Calculations with WC in SIESTA are used to find the thickness of a film with (100) faces at which the work function of Al6CuRu2 (C2/m) comes to 3.42 eV, within 0.02 eV. The structures themselves come from an earlier relaxation with r2SCAN. The available runs cover 4.2, 8.4, 12.5 and 16.7 Å and nothing in between.

The search opens at 16.7 Å, where the result is 3.77 eV. An extreme setting was tried first, and the result was too high. The settings on the far side of it do not exist, so the search turns to 8.4 Å. This run gives 3.69 eV.

The value moved toward the target without reaching it. Going further on, to 4.2 Å, gives 3.41 eV. This result falls inside the tolerance, and the search stops here.